We want the pressure that brings the transverse speed of sound of LaAgSb2 (P4/nmm) to 2.341 km/s, allowing 0.010 km/s either way. Calculations with PBEsol in VASP settle this. We can only run the calculation at 0, 2, 4 and 8 GPa.

To begin with, we calculate at 2 GPa and get 2.171 km/s. Too low so far. Since one run gives no direction, we add a run at 4 GPa and get 2.226 km/s. The linear estimate from the last two runs is about 8.2 GPa. The nearest setting we can use is 8 GPa, and it gives 2.338 km/s. This meets the target of 2.341 km/s within the tolerance, so no further runs are needed.